## Controlling the volume per atom of SnSiO4 (Pmn2_1) by biaxial strain in the (100) plane

At what biaxial strain in the (100) plane does the volume per atom of SnSiO4 (Pmn2_1) reach 10.17 Å³ within 0.02 Å³? Runs with PBEsol in VASP settle this. Calculations are available only at -0.75, 0, +0.75 and +1.5 %, so the answer must be chosen from these settings.

At +0.75 %, the starting point, the result is 10.06 Å³.

It is known that stretching a crystal usually gives it more volume. The present value is too low, so the search moves to +1.5 % and obtains 10.16 Å³. This meets the target of 10.17 Å³ within the tolerance, and no further runs are needed.